The question here is which pressure brings the minimum direct gap of SnC5N8 (I-4) to 3.061 eV within 0.007 eV. It is answered with PBE0@PBE calculations in GPAW. The crystal structures had been relaxed with PBEsol before these calculations. At settings other than 0, 3, 6 and 9 GPa, no runs could be done.

The search begins at 6 GPa, and the result there is 3.031 eV. The value is too low. Since a single run does not show the direction, a second run follows at 3 GPa, giving 2.983 eV. A linear estimate from the last two runs puts the target at about 7.9 GPa, so the next run is at 9 GPa, the nearest setting available. It gives 3.065 eV. This meets the target within the tolerance, which ended the search.